## Search for the biaxial strain in the (0001) plane that gives HfSeS (P3m1) a target mean nearest-neighbour distance

At which biaxial strain in the (0001) plane does HfSeS (P3m1) have a mean nearest-neighbour distance of 2.553 Å? A deviation of up to 0.001 Å is accepted. The search uses PBE+D3(BJ) calculations run in VASP. Calculations can be performed at -3.6, -2.4, -1.2 and 0 % and at no other setting.

The first setting is -2.4 %. It yields 2.561 Å. The current value is too high. It is known that stretching a crystal usually moves its atoms apart. The next setting is chosen on that basis. The run uses -3.6 %. It gives 2.553 Å. This matches the target of 2.553 Å closely enough. The search ends.